The question is at which pressure the density of MgZnSe2 (R-3m) reaches 5.392 g/cm³, within 0.005 g/cm³. Calculations with LDA in CP2K 2026.2 provide the answer. Only the settings 0, 0.5, 1 and 1.5 GPa can be examined, as the runs are restricted to these values.

At 0.5 GPa, the initial run yields 5.424 g/cm³.

It is known that pressure raises the density. As the result so far was too high, the search continued with 0 GPa, yielding 5.389 g/cm³. With 5.389 g/cm³ at 0 GPa, the value agrees with the target of 5.392 g/cm³, which completes the search.